At which biaxial strain in the (001) plane does the in-plane stress of Si4Ge5Sn (Imm2) come to 2.790 GPa, within 0.300 GPa? I answered this with r2SCAN calculations in VASP. The available settings are -2, -1, +1 and +2 %. No runs are possible between or beyond these values.

I began with a run at −2 % and got −3.182 GPa. The value so far is too low. Since more stretching needs more tensile stress, I moved to +1 %, which gave 1.421 GPa.

The last two runs put the target at about +1.9 % on a straight line. At +2 %, the nearest available setting, I got 2.749 GPa. Since this lies within the tolerance, no further runs were needed. The search took three runs in total.